For SiGe (CsCl type), the question is which biaxial strain in the plane normal to [110] yields a volume per atom of 16.53 Å³, within 0.01 Å³. The answer is sought through PBEsol calculations performed with the unnamed code. The admissible settings are limited to -1.46, 0, +1.2 and +1.76 %.

The search begins at 0 %, which gives 16.39 Å³. At this stage the result is too low. It is known that stretching a crystal usually gives it more volume. The search therefore moves to +1.2 %, where the value is 16.50 Å³.

A linear estimate from the last two results places the target near +1.53 %. At +1.76 %, the closest setting available, the value is 16.53 Å³. With this result inside the tolerance, the search stops.

The complete record of runs, in the order in which they were made, is as follows.

```json
[
  {"strain (%)": 0, "volume per atom (Å³)": 16.39},
  {"strain (%)": 1.2, "volume per atom (Å³)": 16.50},
  {"strain (%)": 1.76, "volume per atom (Å³)": 16.53}
]
```